Setting the band gap of SnO (single layer) through the choice of biaxial strain in its plane

Which biaxial strain in its plane gives SnO (single layer) a band gap of 2.896 eV, within 0.030 eV? Runs with LDA in FLEUR MaX-R8.1 settle it. The calculations use structures relaxed previously with PBEsol. No setting other than 0, +1, +2 and +4 % can be run.

The run at +2 % comes first and returns 2.717 eV. That is too low, and one run does not show which way to go, so a second run follows at 0 %: 2.961 eV. A straight line through the last two runs reaches the target near +0.5 %. The nearest available setting is +1 %, which gives 2.893 eV. The result is close enough to 2.896 eV, and the search ends here.